Calculations with LDA in GPAW are used to determine the pressure at which the volume per atom of CdPbTe2 (P3m1) comes to 35.8 Å³, within a tolerance of 0.1 Å³. A run is possible at each of 0, 0.5, 1, 1.5 and 2 GPa, and these are the only settings we can use.

At 0 GPa, the initial run gives a value of 37.6 Å³. The result up to this point is too high. It is known that pressure lowers the volume per atom, so the setting has to be shifted accordingly, and with 0.5 GPa the calculation gives 37.1 Å³.

If the last two results are joined by a straight line, the target falls at about 1.80 GPa. The closest setting on offer is 2 GPa, which gives 35.6 Å³. Since the runs at 0.5 GPa and 2 GPa bracket the target, we choose 1.5 GPa, which lies between them, and obtain 36.1 Å³. In the end, no setting qualifies. The target of 35.8 Å³ falls between the results for the adjacent settings 1.5 GPa and 2 GPa, and both lie outside the tolerance. The closest result belongs to 2 GPa, namely 35.6 Å³, and linear interpolation between the two indicates that the target would be met at about 1.80 GPa.